**Search for the thickness of a film with (110) faces at which NbP (I4_1md) reaches a target mean nearest-neighbour distance**

The thickness of a film with (110) faces at which the mean nearest-neighbour distance of NbP (I4_1md) equals 2.4875 Å within 0.0010 Å is sought. Calculations are carried out with PBE in CP2K. Runs are possible at the following settings only: 3.5, 5.9, 8.2 and 10.6 Å.

The first run is made at 5.9 Å and gives 2.4759 Å. With the value too low and the direction unknown, the next run is placed at 8.2 Å, where 2.4878 Å is found. The target is thereby met within the tolerance, so no further runs are made.